To find the strain along [110] under uniaxial stress at which BN (zinc blende) had a density of 3.488 g/cm³, within 0.007 g/cm³, a series of PBEsol calculations was run in GPAW. The calculations were restricted to the settings -2.4, -1.2, 0, +1.2 and +2.4 %, and no other values were accessible.

At +2.4 %, the first run gave 3.456 g/cm³. The result up to this point had been too low. As stretching a crystal usually lowers its density, +1.2 % lay on the side that should correct this, and it gave 3.487 g/cm³. That value was close enough to 3.488 g/cm³, and no further runs were made. In total the search took two runs.